Which share of Al replaced by Ga gives LiAlO2 (R-3m) a volume per atom of 8.422 Å³, within 0.060 Å³? To find out, we calculate the volume per atom with SevenNet-0 in SevenNet at several settings. The choice is restricted to 0, 33.3, 66.7 and 100 %, since these are the only settings at which a run can be made.

At 0 %, the starting point, the result is 8.311 Å³. Starting at an end of the range gave a value that was too low. That leaves a single direction to search in, and the next choice is 33.3 %. It yields 8.595 Å³. No available setting meets the tolerance. The neighbours 0 % and 33.3 % bracket 8.422 Å³, yet both miss it by too much. The best we can offer is 0 %, which gives 8.311 Å³. Interpolating linearly between them puts the target at roughly 13 %.